# Finding the biaxial strain in the (100) plane at which BaTiTe2H2 (Pmm2) reaches a target density

Which biaxial strain in the (100) plane gives BaTiTe2H2 (Pmm2) a density of 5.792 g/cm³? We accept results within 0.008 g/cm³. The calculations use SevenNet with SevenNet-0. The choice is limited to 0, +0.75, +1.5 and +2.25 %. A run at a setting in between is not possible.

The first run, at +1.5 %, gives 5.846 g/cm³.

With the value too high, and knowing that stretching a crystal usually lowers its density, we choose +2.25 %. This run gives 5.796 g/cm³. This is close enough to 5.792 g/cm³. The search ends after two runs.